Setting the band gap of MgO (rock salt) by variation of pressure

Using PBE in FLEUR, runs on MgO (rock salt) are made at several values of pressure until the band gap comes to 5.02 eV, within 0.02 eV. Prior to these calculations, all structures had been relaxed using r2SCAN. It should be recorded that runs were possible at 0, 1.5, 3, 4.5 and 6 GPa and at no other settings.

The first run, at 4.5 GPa, gave 5.10 eV. The value exceeds the target, and one run alone does not indicate the direction. A second run at 6 GPa gave 5.18 eV.

A straight line through the last two runs reaches the target at about 3.0 GPa. The nearest available setting, 3 GPa, gave 5.02 eV. The target is thus met within the tolerance, and the search concludes.